### Finding the biaxial strain in the (110) plane at which LiCl (rock salt) reaches the wanted band gap

At what biaxial strain in the (110) plane does LiCl (rock salt) reach a band gap of 6.29 eV, to within 0.02 eV? I run PBEsol calculations in Quantum ESPRESSO to answer that. I can run the calculations at 0, +0.8, +1.6 and +2.4 % and at no other settings.

At 0 %, the first run comes out at 6.35 eV. The first run was made at an extreme of the available settings, and the value obtained was too high. Only the settings on one side therefore remain, and +0.8 % is taken next. It gives 6.25 eV. Although 6.29 eV falls between the results for the neighbouring settings 0 % and +0.8 %, neither of them comes within the tolerance, so the search ends without a match. Of the two, +0.8 % comes closest with 6.25 eV, and interpolating linearly between them puts the target near +0.48 %.